### Setting the mean nearest-neighbour distance of AlBN2 (Pca2_1) through the choice of biaxial strain in the (001) plane

The aim is the biaxial strain in the (001) plane that brings the mean nearest-neighbour distance of AlBN2 (Pca2_1) to 1.646 Å, within 0.002 Å. Calculations with PBEsol in VASP answer this. Computations were restricted to -3, -1.5, 0, +1.5 and +3 %.

Starting at 0 %, the result is 1.663 Å. Because stretching a crystal usually moves its atoms apart, a value that is too high calls for -3 %. This gives 1.628 Å. From a straight line through the last two results, the target lies at about -1.5 %. We run at -1.5 %, the nearest setting available, and obtain 1.647 Å. This meets the target within tolerance, which ends the search.

Below, each run is listed in the order in which it was carried out.

```
strain (%)  mean nearest-neighbour distance (Å)
0                                         1.663
-3                                        1.628
-1.5                                      1.647
```